At which biaxial strain in the (001) plane does Al3CuP2Se2 (P-4m2) reach a volume per atom of 21.141 Å³, within 0.030 Å³? Runs with PBEsol in Quantum ESPRESSO answer this. We can compute at -1, 0, +1 and +2 %, and at no setting in between.

First run at 0 % gives 20.834 Å³.
As stretching a crystal usually gives it more volume, a value that is too low calls for a step toward +2 %. That run gives 21.162 Å³.
Close enough to the target of 21.141 Å³. Search finished.
An interpolation puts exactly 21.141 Å³ at roughly +1.87 %.